I looked for one of 13 crystals of space group P-4m2 with a minimum direct gap of 0.4 eV within 0.1 eV, calculating the candidates one by one with PBEsol in GPAW. Bear in mind that the structures were relaxed with a different method, PBE, before these runs. The mean atomic mass of each candidate, which was already available, is shown in the table that follows.

```
candidate  mean atomic mass (u)
NbAlO4                    30.65
HfTi3O8                   37.51
TaAlO4                    45.32
LuNbO4                    55.31
ZrTi3O8                   30.23
LuAlCdC2                  67.68
GeSiC2                    31.18
Ga2AsP                    61.34
ScZnInC2                  49.84
Cd2TeS                    96.12
SiPbC2                    64.83
Be2TeS                    44.42
HfTiO4                    48.39
```

I chose candidates with one trend in mind: in earlier results for crystals of space group P-4m2, those with a higher mean atomic mass tend to have a smaller minimum direct gap.

The first candidate was LuAlCdC2, with a minimum direct gap of 1.2 eV. Since the result is above the target, I picked Cd2TeS, whose mean atomic mass is higher, at 96.12 u. It came out at 0.3 eV. This crystal fits the target, so no further candidates needed checking.